The task was to find the strain along [110] under uniaxial stress that brought the transverse strain of SrTi2PbO6 (P4mm) to -0.83 %, within 0.10 %. Calculations were done with WC in SIESTA. Only the settings -3, -1.5, +1.5 and +3 % were accessible to the calculations.

At -3 %, the first result was 1.05 %. Because a crystal that is stretched in one direction usually shrinks across it, and the value so far was too high, we moved to +1.5 %. It gave -0.47 %. From a straight line through the last two points, the target lay at about +2.6 %. The run at +3 %, the nearest setting, gave -0.87 %. This was within the tolerance, and the search ended after three runs.